The biaxial strain in the (100) plane is adjusted until the volume per atom of Si5GeN8 (I-4) lies within 0.020 Å³ of 10.361 Å³. Each run uses PET-OMat-S as implemented in UPET. The search is restricted to 0, +1.5, +3 and +4.5 %, since runs are possible at these settings alone.

The search begins at 0 %, which gives 10.060 Å³. The value obtained so far was too low. It is known that stretching a crystal usually gives it more volume. The next run therefore used +1.5 %, on the side this points to. It gave 10.216 Å³. Drawing a straight line through the last two points places the target near +2.9 %. At +3 %, the nearest setting, the result is 10.366 Å³. With this result, the target of 10.361 Å³ is met within the tolerance. The search is complete.